This section looks for a density of 6.12 g/cm³ among 8 crystals with the antifluorite structure that contain selenium, with a tolerance of 0.20 g/cm³. Calculations use PBE in the unnamed code and are done one by one.

We already have the mean atomic mass for every candidate, as follows.

\begin{tabular}{lr}
\hline
candidate & mean atomic mass (u) \\
\hline
Cd2Se & 101.3 \\
In2Se & 102.9 \\
Ca2Se & 53.0 \\
Li2Se & 31.0 \\
Ga2Se & 72.8 \\
Tl2Se & 162.6 \\
Sn2Se & 105.5 \\
W2Se & 148.9 \\
\hline
\end{tabular}

In earlier results for crystals with the antifluorite structure that contain selenium, mean atomic mass and density mostly rise together. We pick candidates with this in mind.

First candidate: Ga2Se. Result: 4.40 g/cm³. To bring the value up, a crystal with a higher mean atomic mass is chosen. This is Cd2Se (101.3 u), which gives 6.10 g/cm³. This meets the target of 6.12 g/cm³. The search ends here.